For AlGa3As2P2 (Amm2), which strain along [010] under uniaxial stress gives a uniaxial stress of 1.1 GPa, within 0.2 GPa? We answer this with calculations in tblite, using GFN1-xTB. A run may be requested at -2.4, -1.2, +1.2 and +2.4 %, but not at any other setting.

We begin at +2.4 %, which gives 2.0 GPa. The current value is too high. It is known that more stretching needs more tensile stress, so the appropriate next step is −1.2 %, for which the value is −1.1 GPa. A linear estimate from the last two runs puts the target at roughly +1.4 %. We therefore run at +1.2 %, the closest available setting, and obtain 1.0 GPa. The result falls within the tolerance, so no further runs are needed. In all, three runs were made.

For reference, the runs are gathered below in the sequence in which they were performed.

```
strain (%)  uniaxial stress (GPa)
2.4                           2.0
−1.2                         −1.1
1.2                           1.0
```